The task is to find, among 11 crystals of space group I-4, a crystal whose formation energy is -2.21 eV/atom to within 0.09 eV/atom. Each candidate is calculated separately using Quantum ESPRESSO with PBEsol.

The table below gives the volume per atom of each candidate, as known from earlier calculations.

```
candidate   volume per atom (Å³)
Ba2WMoO8                    16.5
GaInCdSe4                   26.3
BaMo2PbO8                   15.6
ZrSnSe4                     30.3
NaAgRe2O8                   13.6
AlGaIn2P4                   22.6
AlGa4Sb5                    28.5
AlInCu2Se4                  22.6
LiLaW2S8                    23.1
CdHgSnS4                    24.6
Ca2WMoO8                    12.8
```

Earlier results for crystals of space group I-4 indicate that the formation energy tends to be higher when the volume per atom is larger, so I chose candidates with this in mind.

Starting with AlGa4Sb5, I get -0.12 eV/atom for the formation energy. Since the result is too high, I moved to BaMo2PbO8, whose volume per atom is smaller at 15.6 Å³. The result is -2.23 eV/atom. With this result, I have found the crystal I was looking for, after two runs.